Which biaxial strain in the (001) plane gives Cu5AuSn2 (Amm2) a volume per atom of 14.98 Å³, to within 0.01 Å³? Calculations with r2SCAN in VASP are used to find out. Consider only -2.25, -1.5, -0.75 and 0 %, since runs at any other setting are not possible here.

At 0 %, the calculation yields 15.05 Å³. The value so far is too high. Since stretching a crystal usually gives it more volume, the next setting is -1.5 %. It gives 14.93 Å³. The line through the two most recent results meets the target at roughly -0.87 %. Rounded to an available setting, this is -0.75 %, giving 14.98 Å³. The tolerance is satisfied, and the search is complete.